The density of crystals of the WC type: locating a match

Which of 11 crystals of the WC type has a density of 6.060 g/cm³, within 0.300 g/cm³? We calculate the density one candidate at a time with PBE in the unnamed plane-wave code. The candidates and their known mean atomic masses:

\begin{tabular}{lr}
\hline
candidate & mean atomic mass (u) \\
\hline
SiN & 21 \\
CuP & 47 \\
NbAs & 84 \\
CaI & 83 \\
ZrH & 46 \\
ZnHg & 133 \\
TaAs & 128 \\
CdMo & 104 \\
NaH & 12 \\
IrO & 104 \\
BaHf & 158 \\
\hline
\end{tabular}

Earlier results on crystals of the WC type guide the search. In that group, crystals whose mean atomic mass is higher mostly have a higher density.

First we compute IrO and find a density of 15.398 g/cm³. Since the value is too high, we choose NaH, with a lower mean atomic mass of 12 u, and obtain 1.389 g/cm³. A straight line through the last two results places the target at a mean atomic mass of about 43 u. Among the remaining candidates, ZrH comes nearest, with 46 u, and gives 6.161 g/cm³. With this the target 6.060 g/cm³ is reached, and this crystal is our answer. The search uses three runs.